**Candidates from crystals that contain arsenic with a required minimum direct gap**

The question here is which of 14 crystals that contain arsenic has a minimum direct gap of 3.284 eV, within 0.030 eV. The minimum direct gap is calculated one candidate at a time with PBE in Elk 10.4.9. The crystal structures used here had been relaxed beforehand with PBEsol. Each candidate's mean atomic mass, which is known beforehand, is given below.

\begin{tabular}{lrr}
\hline
candidate & structure & mean atomic mass (u) \\
\hline
GaInAsP & Pmm2 & 73 \\
AlIn2AsP2 & P3m1 & 66 \\
AlGa2As3 & P3m1 & 65 \\
BAs & zinc blende & 43 \\
AlGaSbAs & P3m1 & 73 \\
RuAs2 & Pnnm & 84 \\
GaAlAs2 & P3m1 & 62 \\
Ga3SbAsP & Imm2 & 73 \\
Ga2AsP & P3m1 & 61 \\
Ga4Sb2AsP & Cm & 79 \\
Ga2AsP & P-4m2 & 61 \\
AlIn3As3P & P3m1 & 78 \\
Al3SbAs2 & P3m1 & 59 \\
Mg2AsI & P3m1 & 63 \\
\hline
\end{tabular}

Earlier results for crystals that contain arsenic show that those with a higher mean atomic mass mostly have a smaller minimum direct gap. This guides the choice of the next candidate.

For AlIn3As3P, the first crystal calculated, the result is 0.301 eV. To bring the value up, we go to a lower mean atomic mass. The candidate BAs, at 43 u, gives 3.287 eV. This crystal is the one sought, and the search ends with two runs in total.